# Search over biaxial strain in its plane for a chosen film height in LaBr2 (single layer)

This section records a search for the biaxial strain in its plane that brings the film height of LaBr2 (single layer) to 3.73 Å, with a tolerance of 0.01 Å. All runs use MACE-MPA-0 in MACE. Calculations are available only at the following settings: 0, +1, +2 and +4 %.

A first calculation at 0 % gives 3.89 Å. The first run was made at a setting at one end of the range, and its value was too high, so only settings on one side remain. The next run therefore uses +2 %, which gives 3.81 Å.

A linear estimate based on the last two runs gives about +4.0 %. Taking the nearest available setting, +4 %, the result is 3.73 Å. As this falls within the tolerance, the search is complete.